The aim of this search is the share of Al replaced by In that brings the transverse speed of sound of AlN (zinc blende) to 6.344 km/s within 0.200 km/s. All runs use PET-OMat-S+D3(BJ) in UPET. For this question I am limited to the settings 0, 25, 50, 75 and 100 %, and I cannot place runs between them.

My first calculation was at 100 %. The result is 2.835 km/s. First run: extreme setting, value too low. Remaining settings lie on one side. Run at 50 % gives 3.804 km/s. The result is still short of the target, so I went further, to 25 %. The result there is 4.690 km/s. The direction was right, but the step was too short. The next run, further on at 0 %, gives 6.234 km/s. This is within the tolerance, so I stopped the search after four runs.